The task is to find the pressure at which the volume per atom of NbO2 (I4_1/a) reaches 11.62 Å³, within 0.01 Å³. We answer this with r2SCAN calculations in the unnamed plane-wave code. In this workflow the setting can take the values 0, 1.5, 3 and 6 GPa and nothing in between.

We start at 0 GPa and obtain 11.76 Å³. The current value is too high. Since pressure lowers the volume per atom, the next setting has to lie on the side that corrects this, which is 3 GPa. It gives 11.62 Å³. This meets the target within the tolerance, and the search is complete after two runs.